For AlGa2In3P6 (Pm), the density should reach 4.42 g/cm³, within 0.01 g/cm³. The pressure needed is found with PBEsol in VASP 6.6.1. Calculations are available only at 0, 1.5, 3 and 6 GPa.

The search starts at 6 GPa, which gives 4.56 g/cm³.

1.5 GPa comes next and gives 4.34 g/cm³. It was chosen because the value so far is too high and pressure raises the density.

The last two runs, joined by a straight line, point to about 3.1 GPa. At 3 GPa, the nearest available setting, the value is 4.42 g/cm³.

The target is reached at 3 GPa, where the value is 4.42 g/cm³.